Runs with optB88-vdW in CP2K are to find the biaxial strain in the (001) plane at which the volume per atom of WMo (CsCl type) is 16.135 Å³, within 0.030 Å³. The settings are limited to -1, 0, +1 and +2 %.

First run at 0 %: 15.920 Å³. The result so far is too low, and stretching a crystal usually gives it more volume. +1 % is therefore next and gives 16.127 Å³. The target of 16.135 Å³ is met within tolerance, so the search stops here.